Question: at which biaxial strain in the (001) plane does the density of V6PtSi (Pm-3) reach 8.30 g/cm³, within 0.01 g/cm³? Calculations with PBE in VASP answer it. The only available settings are -2.25, -1.5, -0.75 and 0 %.

At 0 %, the first run gives 8.14 g/cm³. The current result is too low. This points to -0.75 %, because stretching a crystal usually lowers its density, and the run at -0.75 % gives 8.22 g/cm³. Drawing a straight line through the last two results puts the target near -1.50 %. The closest available setting is -1.5 %, which gives 8.30 g/cm³. This meets the target of 8.30 g/cm³ within tolerance, and no further runs are needed.

In order of execution, the runs described above were:

```
strain (%)	density (g/cm³)
0	8.14
-0.75	8.22
-1.5	8.30
```